Our aim is a volume per atom of 11.32 Å³ for Ta2NbN3 (P-6), within 0.03 Å³. The setting to vary is the biaxial strain in the (10-10) plane, and each run is a PET-MAD-S 1.6 calculation in UPET. Runs can be done at -2, -1, 0, +1 and +2 %, but not at any setting in between or beyond.

The first run, at 0 %, gives 11.50 Å³. The current result is too high. Given that stretching a crystal usually gives it more volume, the setting -1 % is the sensible next step, and it yields 11.34 Å³. This lies within the tolerance, and we stop here after two runs.